Among 11 crystals that contain phosphorus, we looked for a Young's modulus of 78 GPa, within 10 GPa. The Young's modulus was computed with PBEsol in the unnamed code for one candidate at a time.

The candidates and their formation energy, taken from earlier calculations, are given below.

| candidate | structure | formation energy (eV/atom) |
|---|---|---|
| Ga5SbAs3P | R3m | −0.2595 |
| Zn2Ge2SbP3 | C2 | −0.1184 |
| Al2In2BiP3 | Amm2 | −0.1759 |
| TaWMoP3 | R3 | −0.7537 |
| In4SbP3 | R3m | −0.1308 |
| Ga3B2P5 | R3m | −0.1884 |
| In6Sb2AsP3 | P3m1 | −0.1139 |
| TaNbMoP3 | P-6 | −0.9560 |
| Sc2PSe | R-3m | −1.7103 |
| In5As2P3 | Imm2 | −0.2002 |
| Ga6P5N | P31m | −0.3702 |

We guided the choice by a trend seen in earlier results for crystals that contain phosphorus. Those with a higher formation energy mostly show a lower Young's modulus. The first candidate is TaNbMoP3. Its Young's modulus is 331 GPa. The value is too high. The next candidate, In6Sb2AsP3, has a higher formation energy of −0.1139 eV/atom and gives 63 GPa. A straight line through the last two results points to a formation energy near −0.1610 eV/atom. The nearest candidate left is Al2In2BiP3 (−0.1759 eV/atom), and it gives 76 GPa. This crystal meets the target of 78 GPa, and the search ends.